**Finding the pressure that gives CaSe (rock salt) a chosen lattice thermal conductivity at 300 K**

We want to find the pressure at which CaSe (rock salt) has a lattice thermal conductivity at 300 K of 19.10 W/(m K), within 0.60 W/(m K). To find it, we use calculations with PBEsol, carried out in VASP. Calculations are available only at the following settings: 0, 2, 4 and 6 GPa.

We start at 0 GPa and obtain 14.97 W/(m K). Since the first run already sat at one end of the range of settings and its value was too low, the remaining candidates all lie on one side of it. Of these, 2 GPa comes next, and it gives 18.85 W/(m K). With this, the target of 19.10 W/(m K) is met within the tolerance, and the search is complete.